Calculations with PBE in VASP are made, one candidate after another, to find which of 10 crystals of space group C2/c reaches a volume per atom of 13.0 Å³ within 0.6 Å³. The candidates, together with their known mean atomic mass, are as follows:

```
candidate	mean atomic mass (u)
BaFeRhSi9	45.7
YNi2B2	45.6
Li6Hf2O7	34.0
ErNi2B2	61.3
VNi2B12	19.9
Cd2P3Cl	58.9
Sn3SeS2	83.2
Si5Sn3	62.1
VMn2Si2P10	35.1
ZrSi2O6	27.0
```

For crystals of space group C2/c, previous results indicate that the volume per atom is mostly larger where the mean atomic mass is higher. The choice of the next candidate is based on this trend.

1. Starting with VMn2Si2P10, one obtains a volume per atom of 14.8 Å³.
2. This is too high, so a crystal with a lower mean atomic mass is taken next: ZrSi2O6, whose mean atomic mass is 27.0 u. It gives 13.3 Å³.

This crystal therefore meets the requirement, and the search ends.